We search 12 crystals that contain iridium for one with a maximum zone-centre phonon frequency without LO shift of 235.57 cm⁻¹, within 8.00 cm⁻¹. Each candidate is calculated separately with SevenNet-l3i5 in SevenNet 0.13.0.

The table lists the mean nearest-neighbour distance of each candidate from earlier calculations.

| candidate | structure | mean nearest-neighbour distance (Å) |
|---|---|---|
| PtRhIr2 | I4/mmm | 2.750 |
| AgIrW2 | Pmm2 | 2.764 |
| VFeIrGe | F-43m | 2.580 |
| Ni6Ir2Si3Ge | Pm | 2.324 |
| AlNiIrRu | R3m | 2.537 |
| CoPtIr2Si4 | Pm | 2.367 |
| Al4CuIr | P4/mmm | 2.543 |
| Co2NiIrGe2 | P-4m2 | 2.372 |
| TiCoNiIr | Pmmm | 2.599 |
| Co2NiIrSi8 | R3m | 2.310 |
| CuIrW2 | Pmm2 | 2.730 |
| PdIr3Si3Ge | Pm | 2.441 |

For crystals that contain iridium, those with a larger mean nearest-neighbour distance mostly have a lower maximum zone-centre phonon frequency without LO shift. We use this to choose the next candidate.

We calculate AlNiIrRu first and get 365.48 cm⁻¹. Too high. Next is AgIrW2, whose mean nearest-neighbour distance is larger, at 2.764 Å. The result is 227.22 cm⁻¹. A line through the last two points suggests a mean nearest-neighbour distance of roughly 2.750 Å. Among those left, PtRhIr2 is closest at 2.750 Å and gives 154.98 cm⁻¹. PtRhIr2 goes the wrong way, against the rule of thumb. The mean nearest-neighbour distance alone does not decide the result. Since the result is too low, the next candidate has a smaller mean nearest-neighbour distance: TiCoNiIr, at 2.599 Å, giving 240.98 cm⁻¹. That is the crystal we were after. The search ends.